Which share of As replaced by Sb gives GaIn5As6 (Cm) the wanted lattice parameter a

The question here is which share of As replaced by Sb brings the lattice parameter a of GaIn5As6 (Cm) to 18.5873 Å, within 0.0700 Å. I ran r2SCAN in VASP to find it. The available runs cover 0, 16.7, 50, 83.3 and 100 % and nothing in between.

The run at 100 % comes out at 19.9702 Å. My first run used a setting at one end of the available range, and the value came out too high. That left only the settings on one side. I ran 83.3 % next, and it gave 19.7034 Å. From a straight line through the last two runs I expect the target near 13 %, so I go to 16.7 %, the closest available. The result is 18.8071 Å. A straight line through the last two runs reaches the target at about 0 %. The nearest setting available is 0 %, which gives 18.5902 Å. This lies close enough to the target of 18.5873 Å, and I stopped after four runs.